A crystal with a chosen bulk modulus among crystals of four elements

Which of 12 crystals of four elements has a bulk modulus of 249.13 GPa, within 3.00 GPa? Each candidate is calculated in turn. The calculations use PET-OMAD-S in UPET. The table below shows the formation energy for each candidate. These values come from earlier calculations.

| candidate | structure | formation energy (eV/atom) |
|---|---|---|
| TiNb2CN2 | Pm | -1.0034 |
| Cd2SiSnAs4 | Ama2 | -0.0612 |
| Ga3InSb3As | R3m | -0.1284 |
| Zn2Hg3Te3Se2 | R3m | -0.2616 |
| AlGa2In3As6 | C222 | -0.2575 |
| KNa3Ag8S6 | Cm | -0.4382 |
| Mg2VGaP4 | I-4 | -0.2796 |
| Al4AsPN2 | P-42m | -0.6847 |
| Ga4SbAsP2 | Cm | -0.2681 |
| Ga2In2Sb3P | Cmm2 | -0.1032 |
| AlGa2InAs4 | Cm | -0.2989 |
| AlGaInAs3 | P3m1 | -0.2870 |

The candidates are crystals of four elements. For such crystals of four elements, earlier results link a higher formation energy with a lower bulk modulus in most cases. The choice relies on this link.

1. First candidate: Ga2In2Sb3P. The calculation gives 49.63 GPa.
2. The result is below the target. So a crystal with a lower formation energy comes next: TiNb2CN2, at -1.0034 eV/atom. It yields 248.08 GPa.

TiNb2CN2 reaches the target of 249.13 GPa with 248.08 GPa. That took two runs.